For 16 crystals that contain vanadium, PET-OMat-S calculations in UPET determine the Debye temperature one crystal at a time until one matches 317.2 K within 30.0 K. The table below shows the mean nearest-neighbour distance of each candidate, as found in earlier calculations.

```
candidate     structure  mean nearest-neighbour distance (Å)
ScVSi2           Pmc2_1                                 2.49
VCo2Pb          Heusler                                 2.66
ThV2H2           P6/mmm                                 2.04
Sc2V2CoCu        P4/mmm                                 2.68
Zr2Ti2VN5          Immm                                 2.16
NbV2W           Heusler                                 2.71
Ta3VSi4            Pmmm                                 2.57
Sr2VGaO6         P4/mmm                                 2.06
VCrN2              Pmm2                                 2.03
Ta6VSiC4          P-6m2                                 2.29
NbVP2              Imm2                                 2.45
ZrTi2VSi6Ge2         C2                                 2.55
NbV2WSi8           Pmmm                                 2.58
ZrHfVN3            P3m1                                 2.19
TaVN               P3m1                                 2.07
VCrB2              C2/m                                 1.98
```

For crystals that contain vanadium, earlier results link a larger mean nearest-neighbour distance to a lower Debye temperature in most cases, and the choice of the next candidate follows this trend. We start with ZrTi2VSi6Ge2, whose Debye temperature comes out as 580.4 K. Since the value is too high, we move to a larger mean nearest-neighbour distance and calculate NbV2W (2.71 Å), which yields 206.8 K. A linear estimate from the last two results places the target near a mean nearest-neighbour distance of 2.66 Å. The closest remaining candidate is VCo2Pb, at 2.66 Å, which yields 244.4 K. A linear estimate through the last two results gives a mean nearest-neighbour distance of about 2.56 Å for the target. Ta3VSi4, at 2.57 Å, comes closest among those left and yields 332.5 K. With this result inside the tolerance, the search is complete.